# Adjustment of biaxial strain in the (010) plane toward a set volume per atom for ZrHfN2 (Pmma)

The target was a volume per atom of 11.69 Å³ for ZrHfN2 (Pmma), within 0.03 Å³, reached by varying the biaxial strain in the (010) plane. The calculations used PBE in VASP 6.6.1. Runs were possible only at -3.6, -2.4, -1.2 and 0 %.

Run 1 was made at -2.4 % and gave 11.50 Å³. It is known that stretching a crystal usually gives it more volume. Because the current value was too low, -1.2 % was chosen next. It gave 11.70 Å³. This was close enough to 11.69 Å³ to end the search. In total it took two runs. An interpolation between the runs placed an exact value of 11.69 Å³ at about -1.26 %.